We seek, among 15 crystals that contain cadmium, a crystal with an effective hole mass of 0.698 mₑ to within 0.040 mₑ. Each candidate is calculated in turn with PBEsol, using VASP.

The minimum direct gap of each candidate is already known from earlier calculations and is listed in the following table.

```
candidate    structure  minimum direct gap (eV)
RbCdP           P4/nmm                      0.6
Mg2CdSeS2       Cmc2_1                      2.3
LiCdAgSiSe4        I-4                      1.2
Cd2SeSO6            Pm                      3.3
CsKCdSe2         P-4m2                      1.2
Cd3HgS4             Cm                      0.6
CaCdSn2P4          I-4                      0.8
CdCS3             R-3c                      1.4
Zn2CdSe2S        I-4m2                      1.0
Cd3SeS2          I-4m2                      0.8
ZnCd2S3             C2                      1.3
Mg2Cd2Te3S        Pmm2                      1.1
Tl2CdCl4        I4/mmm                      2.8
CdCN2            I-42d                      2.9
ZnCd6S7             Cm                      1.1
```

For crystals that contain cadmium, earlier results suggest a simple guide: a larger minimum direct gap usually comes with a larger effective hole mass. The choice of candidates follows this rule. We begin with Zn2CdSe2S, for which the calculation gives 0.230 mₑ. The value is below the target, and the next candidate is therefore Mg2CdSeS2, whose minimum direct gap of 2.3 eV is larger. Its result is 0.655 mₑ. This is too low, so a crystal with a larger minimum direct gap comes next: Tl2CdCl4, whose minimum direct gap is 2.8 eV. It gives 0.685 mₑ. That agrees with 0.698 mₑ within the tolerance, so this crystal is the one we were looking for.